For FeCoB (Ima2), we look for the biaxial strain in the (001) plane giving a strain normal to the plane of 1.45 %, accepting results within 0.10 %. The calculations use LDA in Quantum ESPRESSO. Only the settings -1.5, -0.75, +0.75 and +1.5 % are available for runs in this workflow.

We start at +0.75 %, which gives -0.65 %. Because a crystal that is stretched in a plane usually gets thinner across it and the current value is too low, the workflow selects -1.5 % as the next setting. It returns 1.40 %. That is within the tolerance of the target value, and no further runs are needed.